# Search among crystals of space group I-43m for a target lattice parameter a

Among 10 crystals of space group I-43m, one with a lattice parameter a of 7.43 Å (tolerance 0.10 Å) is sought. Each candidate is calculated in turn at the PET-OMAD-S level in UPET. The following table lists the candidates with their mean atomic masses, which are known beforehand.

| candidate | mean atomic mass (u) |
|---|---|
| Li3NbO4 | 22 |
| Cu12As4S13 | 51 |
| Li3TaO4 | 33 |
| Li3BiO4 | 37 |
| Na3AsSe4 | 57 |
| Na3PSe4 | 52 |
| Na3SbSe4 | 63 |
| Na3BiSe4 | 74 |
| K3SbS4 | 46 |
| Si | 28 |

The selection uses a trend from earlier results for crystals of space group I-43m: where the mean atomic mass is higher, the lattice parameter a is mostly smaller.

Cu12As4S13 is calculated first and gives 10.05 Å. Since the value is above the target, Na3SbSe4 is chosen next for its higher mean atomic mass of 63 u. It yields 7.40 Å. With 7.40 Å, Na3SbSe4 meets the target. No further candidates are calculated.